Screening crystals of space group P1 by their bulk modulus

In this example we ask which of 16 crystals of space group P1 has a bulk modulus of 163.8 GPa, within 7.0 GPa. The bulk modulus is calculated for one candidate at a time, using PET-MAD-S 1.6+D3(BJ) in UPET.

We start from earlier calculations, which provide the volume per atom of each candidate. The following table summarizes them.

```
candidate      volume per atom (Å³)
Zr2Br7Cl                      31.61
Ga6In6Sb9AsP2                 29.20
Mg3ZnSi2Ge2N8                 10.95
HfTiBrCl7                     26.73
Sc5Ga2InN8                    12.96
Ga2In2Sb2AsP                  27.22
Zr2Zn4SiGeN8                  11.99
Zn2Cd4Te5S                    30.37
MgZn3Si2Ge2N8                 10.78
V4AlGaBi2O16                  11.30
GaIn2Se3                      27.55
TaNb2VO10                     13.35
Al10GaBN12                     9.97
MgZnSiGeN4                    10.87
ZrZn4SiGeSnN8                 11.98
Al4GaInN6                     11.23
```

Earlier results for crystals of space group P1 show that those with a larger volume per atom mostly have a lower bulk modulus. We use this trend to guide our choice.

We begin with Zn2Cd4Te5S. Its bulk modulus comes out as 45.2 GPa. Because this is too low, the next run is for TaNb2VO10, a crystal with a smaller volume per atom (13.35 Å³). It yields 131.1 GPa. The result lies below the target. We therefore turn to Al10GaBN12, which has a smaller volume per atom of 9.97 Å³, and obtain 209.6 GPa. A linear estimate from the last two results suggests a volume per atom of roughly 11.94 Å³. Among those left, ZrZn4SiGeSnN8 is the nearest, at 11.98 Å³. Its result is 168.5 GPa. This crystal meets the target within the tolerance, which concludes the search.